Target: a minimum direct gap of 1.176 eV ± 0.010 eV for GeSe (single layer). Setting varied: biaxial strain in its plane. Method: PBE, run in GPAW. The geometries come from a prior relaxation with PBEsol. Only the settings 0, +0.8, +1.6 and +3.2 % are available for runs.

Starting at 0 %, the result is 0.918 eV. The value from the first run, taken at an end of the range, is too low. This leaves the settings on one side only, and +1.6 % comes next, giving 1.050 eV. A straight line through the last two runs reaches the target at about +3.13 %. The nearest available setting is +3.2 %, which gives 1.177 eV. That is within the tolerance. The search stops here, after three runs.